At which biaxial strain in the (0001) plane does the minimum direct gap of ZnSiN2 (P3m1) reach 0.51 eV, within 0.01 eV? PBE calculations in VASP answer this. Calculations are limited to the settings -1.2, 0, +1.2 and +2.4 %.

The run at -1.2 % comes first and returns 0.69 eV. The first run used an end setting of the range and its result was too high, so only settings on one side remain. The next is 0 %, which gives 0.61 eV. From a straight line through the last two points, the target lies at about +1.5 %. At +1.2 %, the nearest available setting, the run gives 0.51 eV. That meets the target 0.51 eV within the tolerance. Search complete after three runs.